Using PBEsol in VASP, the volume per atom of TaNbW2C2N2 (Pmm2) is calculated at several values of the biaxial strain in the (001) plane until it comes to 10.981 Å³, within 0.040 Å³. Possible runs are restricted to the settings 0, +1.5, +3 and +4.5 %.

At 0 % the result is 10.492 Å³. The value so far is too low. Since stretching a crystal usually gives it more volume, the next setting should lie on the side that corrects this, so the next run uses +3 %. It gives 10.958 Å³. This is within the tolerance, so the search stops here.